Among 11 crystals that contain iron, a crystal is sought whose mean nearest-neighbour distance equals 2.0162 Å to within 0.0300 Å. Candidates are calculated one after the other with r2SCAN in VASP. The known mean atomic masses of the candidates are listed in the table below.

\begin{tabular}{lrr}
\hline
candidate & structure & mean atomic mass (u) \\
\hline
CaFe2As2 & I4/mmm & 60.3 \\
FeCO3 & R-3c & 23.2 \\
LaFeO3 & R3m & 48.6 \\
FeNi3 & I4/mmm & 58.0 \\
VFeO4 & Cmmm & 28.5 \\
LaAl2FeO6 & Fm-3m & 34.5 \\
LaFe2Ge2 & I4/mmm & 79.2 \\
Fe7Co & Im-3m & 56.2 \\
Al3GaFe2 & C2 & 43.7 \\
NbFe3 & Fm-3m & 65.1 \\
NbFePb2O6 & P4/mmm & 65.9 \\
\hline
\end{tabular}

Among crystals that contain iron, a higher mean atomic mass has mostly gone with a larger mean nearest-neighbour distance in earlier results, and the search makes use of this.

The first candidate is VFeO4, whose mean nearest-neighbour distance comes out as 1.8814 Å. As the value falls short of the target, the next candidate is chosen with a higher mean atomic mass. This is LaAl2FeO6 (34.5 u), which yields 2.0066 Å. Having reached the target after two runs, the search ends with this crystal.